Search over the strain along [001] under uniaxial stress for a target density of NbReW2S8 (Pmm2)

At which strain along [001] under uniaxial stress does the density of NbReW2S8 (Pmm2) come to 6.943 g/cm³, within 0.005 g/cm³? This is determined with rev-vdW-DF2 in VASP 6.6.1. Calculations are available for -0.8, 0, +0.8 and +1.6 % only.

Starting at 0 %, a value of 6.909 g/cm³ is obtained.

It is known that stretching a crystal usually lowers its density. As the current value is too low, −0.8 % is run next and gives 6.942 g/cm³. With this, the tolerance is satisfied. In total, two runs were made.